Candidates: 12 crystals that contain selenium. The maximum zone-centre phonon frequency without LO shift of each is calculated in turn with r2SCAN in the unnamed code until one reaches 241 cm⁻¹ within 10 cm⁻¹. Known mean nearest-neighbour distances of the candidates, from earlier calculations, are as follows.

<table>
<tr><th>candidate</th><th>structure</th><th>mean nearest-neighbour distance (Å)</th></tr>
<tr><td>MgZn5Se2S4</td><td>P3m1</td><td>2.3579</td></tr>
<tr><td>HfSe2</td><td>P2_1/c</td><td>2.6630</td></tr>
<tr><td>HfSiSe4</td><td>I4_1/amd</td><td>2.3487</td></tr>
<tr><td>Zn3Be2SeS4</td><td>R3m</td><td>2.2103</td></tr>
<tr><td>SrCuSeF</td><td>P4/nmm</td><td>2.4939</td></tr>
<tr><td>CdPb3Te2Se2</td><td>R3m</td><td>3.0657</td></tr>
<tr><td>Cu3AsSe3S</td><td>R3m</td><td>2.3172</td></tr>
<tr><td>CdGeSe2</td><td>P4/mmm</td><td>2.8243</td></tr>
<tr><td>MgSe</td><td>NiAs type</td><td>2.7393</td></tr>
<tr><td>CdSe</td><td>NiAs type</td><td>2.8556</td></tr>
<tr><td>TiSe2</td><td>rutile</td><td>2.4917</td></tr>
<tr><td>Al3AgAs2Se2</td><td>P-4m2</td><td>2.4641</td></tr>
</table>

Earlier results for crystals that contain selenium show that a larger mean nearest-neighbour distance mostly goes with a lower maximum zone-centre phonon frequency without LO shift. This guides the choice among crystals that contain selenium.

Starting with CdGeSe2, the calculated maximum zone-centre phonon frequency without LO shift is 154 cm⁻¹. Since the value falls short of the target, HfSe2 is chosen next for its smaller mean nearest-neighbour distance of 2.6630 Å. Result: 245 cm⁻¹. This crystal is the one sought. The search is complete.